For Sr2TiSnO6 (I4/m), find the pressure that gives a band gap of 4.84 eV, to within 0.02 eV. You compute each setting with HSE06 in VASP 6.6.1. Before these calculations, another method, PBE, relaxed the structures. For this task, you pick your runs from 0, 2, 4, 6 and 8 GPa and from nothing else.

You start at 0 GPa and obtain 4.46 eV. The first value is too low, and the setting behind it already lies at the edge of the range. The remaining candidates all lie on one side, and 2 GPa comes next. It yields 4.58 eV.

A straight line through the two latest points meets the target at roughly 6.3 GPa. At 6 GPa, the nearest setting, the result is 4.76 eV. From a linear estimate, the target lies at about 7.8 GPa. You run the nearest setting, 8 GPa, which gives 4.85 eV. With this result the search is complete.